We want to find the biaxial strain in the (001) plane at which RbK2Mn2F7 (I4/mmm) has a volume per atom of 16.916 Å³, give or take 0.010 Å³. The runs use PBE in the unnamed plane-wave code. The choice is limited to 0, +0.5, +1 and +1.5 %. Runs at other settings are not possible.

The first run, at 0 %, gives 16.716 Å³. The result so far is too low, and stretching a crystal usually gives it more volume. On that basis the search continues with +0.5 %, which returns 16.814 Å³.

Following a straight line through the last two runs leads to roughly +1.02 %. The closest available setting, +1 %, yields 16.914 Å³. That is close enough to the target of 16.916 Å³, and the search stops after three runs.